Using r2SCAN+rVV10 in the unnamed code, we calculate the Young's modulus of 8 crystals that contain manganese one by one until a value of 32 GPa, within 7 GPa, is found.

The volume per atom of each candidate is known from earlier calculations and is listed below.

```json
[
  {"candidate": "La2MnCdO6", "structure": "R-3", "volume per atom (Å³)": 12.759},
  {"candidate": "MnI2", "structure": "C2/m", "volume per atom (Å³)": 33.446},
  {"candidate": "MnAl", "structure": "P4/mmm", "volume per atom (Å³)": 13.276},
  {"candidate": "Li2MnCoP2", "structure": "P-4m2", "volume per atom (Å³)": 13.150},
  {"candidate": "MnNiO3", "structure": "R-3", "volume per atom (Å³)": 9.214},
  {"candidate": "VMnSn2Se8", "structure": "P-1", "volume per atom (Å³)": 23.502},
  {"candidate": "MnSnSe4", "structure": "C2/m", "volume per atom (Å³)": 23.759},
  {"candidate": "MnGa2S4", "structure": "P-3m1", "volume per atom (Å³)": 20.578}
]
```

For crystals that contain manganese, earlier results indicate that the Young's modulus is mostly lower where the volume per atom is larger. This trend guides the search.

We start with MnAl, which gives 213 GPa. To lower the result, we select MnI2, with a larger volume per atom of 33.446 Å³. Its value is 28 GPa. This matches the target of 32 GPa, so the search ends with this crystal.